# Finding the biaxial strain in the (0001) plane that gives AlGaO3 (R3c) a target minimum optical phonon frequency

The aim is to find the biaxial strain in the (0001) plane that brings the minimum optical phonon frequency of AlGaO3 (R3c) to 186.03 cm⁻¹, with a tolerance of 0.80 cm⁻¹. Runs were done with r2SCAN in the unnamed code. The available settings are limited to 0, +1.2, +2.4 and +3.6 %.

At +3.6 %, a value of 180.10 cm⁻¹ is obtained. The first run was made at an extreme of the available settings, and its result was too low. Only settings on one side therefore remain, so +2.4 % was tried next. This gave 185.56 cm⁻¹. With this, the tolerance is satisfied and the search was stopped.